Using SIESTA with PBEsol+D3, runs at several values of the share of Si replaced by Sn are made until the mean nearest-neighbour distance of Si3Ge3N8 (Pm) is within 0.0070 Å of 1.9080 Å. Runs are available only at the following settings: 0, 33.3, 66.7 and 100 %.

The first run, at 33.3 %, gives 1.8139 Å. Too low so far. To find out which way to move, a second run is done at 100 %, with a result of 1.9101 Å.

That is within the tolerance, so the search ends here. By interpolation between the runs, 1.9080 Å exactly corresponds to about 98.5 %.